We want the mean nearest-neighbour distance of MoSnO4F2 (Pmmm) to come to 1.886 Å, within 0.001 Å, and ask which pressure achieves this. The answer comes from PET-MAD-S 1.6 calculations in UPET. The choice is restricted to 0, 2, 4 and 6 GPa, since these are the only settings at which a run can be made.

Our first calculation is made at 0 GPa. It gives 1.898 Å.

So far the value is too high. Physics gives a clear hint here: pressure usually brings the atoms closer together. Following that hint, we move to 2 GPa and obtain 1.892 Å.

The last two points, joined by a straight line, reach the target at about 4.0 GPa. At 4 GPa, the nearest setting, the result is 1.886 Å.

That is close enough to the target of 1.886 Å, so we stop.